# Crystals of two elements: search by minimum direct gap

This section searches 9 crystals of two elements for a minimum direct gap of 4.3 eV within 0.2 eV, calculating one candidate after another with r2SCAN0 in VASP. Crystal structures were relaxed beforehand with PBE. Known mean atomic mass of the candidates:

```
candidate,structure,mean atomic mass (u)
HgS,P6_3mc,116.33
GeO2,rutile,34.88
SiO2,rutile,20.03
RuP2,Pnnm,54.34
AlP,wurtzite,28.98
ZrO2,Pca2_1,41.07
ScN,P6_3/mmc,29.48
SnO2,rutile,50.24
CuI,wurtzite,95.22
```

Rule from earlier results, limited to crystals of two elements: a higher mean atomic mass mostly goes with a smaller minimum direct gap. This rule guides the choice.

Run 1: HgS, 1.2 eV. Too low. Next: SnO2, with a lower mean atomic mass (50.24 u). Result: 3.7 eV. A straight line through the last two results puts the target at a mean atomic mass of about 34.38 u. Of the crystals left, GeO2 comes nearest, with 34.88 u, and gives 4.3 eV. This is the crystal sought. The search is complete after three runs.